With PW91 in SIESTA, the maximum zone-centre phonon frequency without LO shift of 9 crystals that contain phosphorus is calculated in turn to find one within 10.0 cm⁻¹ of 459.7 cm⁻¹. Earlier calculations supply the following values of volume per atom:

```
candidate         volume per atom (Å³)
LaZnPO (P4/nmm)                   18.4
GaInSbP (Pmm2)                    28.6
InBP2 (P-4m2)                     18.5
AlIn2Sb2P (P3m1)                  31.3
Cd4PTe2Br (Pmm2)                  33.7
Na3P (P6_3/mmc)                   23.9
Sc2PCl3 (P4/mmm)                  22.9
B2PN (P-4m2)                       8.9
InAuP2 (P-4m2)                    23.4
```

Among crystals that contain phosphorus, a larger volume per atom mostly goes with lower values of maximum zone-centre phonon frequency without LO shift, according to earlier results. The search uses this.

1. The first candidate is Sc2PCl3, with a maximum zone-centre phonon frequency without LO shift of 268.8 cm⁻¹.
2. That is too low, so a crystal with a smaller volume per atom comes next: LaZnPO, with 18.4 Å³. It gives 458.2 cm⁻¹.

That meets the target of 459.7 cm⁻¹, and the search stops after two runs.